We want to find the pressure that brings the volume per atom of GeTeO4 (Cmmm) to 10.90 Å³, within 0.05 Å³. The volume per atom is calculated with PET-MAD-S 1.6, using UPET 0.3.1. The available settings are limited to 0, 5, 10, 15 and 20 GPa, and no runs are possible between or beyond them.

The search begins at 0 GPa. The result is 11.91 Å³. So far the result is too high. It is known that pressure lowers the volume per atom, and this points to 5 GPa as the next setting. That run gives 11.62 Å³. The last step went the right way but not far enough, so the next run is at 10 GPa, further on. It gives 11.36 Å³. A linear estimate from the last two runs puts the target at about 18.8 GPa. We run the nearest available setting, 20 GPa, and get 10.91 Å³. With this result inside the tolerance, the search for 10.90 Å³ is complete after four runs.